We determine the biaxial strain in the (100) plane for which the strain normal to the plane of Sn4TeSeS2 (Pm) comes to -0.571 %, within 0.100 %, by a sequence of calculations with rev-vdW-DF2 in VASP. At settings other than -1, -0.5, +0.5 and +1 %, no runs could be done.

Starting at -1 %, one obtains 1.259 %. It is known that a crystal that is stretched in a plane usually gets thinner across it. With the current value too high, the search therefore moves to -0.5 %, where the result is 0.621 %. A straight line through the last two runs reaches the target at about +0.43 %. The nearest available setting is +0.5 %, which gives -0.628 %. With this value the tolerance is met, and the search is complete.